Of 16 crystals that contain aluminium, one with a volume per atom of 13.93 Å³, within 0.60 Å³, is sought. Each candidate is calculated in turn with PBEsol in VASP. Each candidate, with its mean atomic mass, which is already known:

```
candidate      structure  mean atomic mass (u)
Al2GaIn3As3P3         Cm                  65.5
Al8Cu3Ru              C2                  42.3
AlIn3Cd2O8          R-3m                  51.7
AlGaInN3            I4mm                  42.3
Al8CoNiPt2Ru4     I4/mmm                  70.5
AlFe7             I4/mmm                  52.2
Al2GaAsN2             Cm                  37.8
Al3Pd5              Cmmm                  76.6
AlInTl2Se4         I-42m                 108.3
Al4GaB3Sb8            Cm                  74.0
Al2CuO4           spinel                  25.9
Al3B3PN5              Cm                  17.9
Rb2KAlF6           Fm-3m                  35.1
AlCo2Pt             Pmmm                  85.0
Sc3Al2GaN6          Pmm2                  28.5
AlGaTeS2              Cc                  57.7
```

Trend for crystals that contain aluminium from earlier results: higher mean atomic mass, mostly larger volume per atom. The candidates are chosen accordingly. First, Al4GaB3Sb8. Result: 24.72 Å³. Too high. Next candidate, lower in mean atomic mass: Al2CuO4 (25.9 u), with 9.43 Å³. The result falls short of the target. Next: Al8Cu3Ru, whose mean atomic mass is higher (42.3 u). Result: 14.73 Å³. Estimate (straight line, last two results): mean atomic mass of 39.8 u. Remaining candidate closest to it: Al2GaAsN2, 37.8 u. Result: 14.02 Å³. This crystal is the one sought, and the search ends.